Which of these 10 films that contain lead has an electron affinity of 3.64 eV, give or take 0.05 eV? One candidate at a time, PBEsol calculations in GPAW answer that.

For each candidate, the mean nearest-neighbour distance is available from earlier calculations:

```
candidate       crystal structure    film  mean nearest-neighbour distance (Å)
Pb2SeS(100)                Pmn2_1   6.4 Å                                 2.69
Pb3Te2Se(110)              I4/mmm  12.7 Å                                 2.98
GePbSeS(100)               Pmn2_1   4.1 Å                                 2.64
Pb5TeSe4(100)                C2/m  12.6 Å                                 2.89
ZnPbS2(010)                    Cm   3.7 Å                                 2.36
PbF2(001)                    Pnma  15.3 Å                                 2.38
CdPbSeS(11-20)                R3m   4.0 Å                                 2.57
Cd2Pb3Te5(100)               C2/m   6.4 Å                                 2.87
CdPbO2(010)                P2_1/m   4.0 Å                                 2.03
Sn2Pb3S5(010)                C2/m  11.7 Å                                 2.64
```

Earlier results for films that contain lead show that those with a larger mean nearest-neighbour distance mostly have a larger electron affinity, which helps guide the choice. The first candidate is CdPbO2(010), and its electron affinity comes out as 2.85 eV. To bring the value up, ZnPbS2(010) is next, as its mean nearest-neighbour distance is larger (2.36 Å). The result is 3.03 eV. That is too low, so a crystal with a larger mean nearest-neighbour distance comes next: Sn2Pb3S5(010), whose mean nearest-neighbour distance is 2.64 Å. It gives 3.32 eV. Based on a straight line through the previous two results, a mean nearest-neighbour distance of about 2.95 Å should do it. That makes Pb3Te2Se(110) (2.98 Å) the best choice left, and it gives 3.69 eV. Close enough: this is the crystal that was wanted.